Calculations with PBE+D3(BJ) in VASP 6.6.1 seek the biaxial strain in the (0001) plane at which the strain normal to the plane of Hf2Se3S (P-3m1) equals -0.885 %, within 0.080 %. Runs can be made at -2, -1, +1 and +2 % only.

The first run is made at +1 %. The result is -0.407 %.

The last result was too high. In general, a crystal that is stretched in a plane usually gets thinner across it. This led to +2 % as the next setting, with a result of -0.834 %. This is within the tolerance, and the search ended.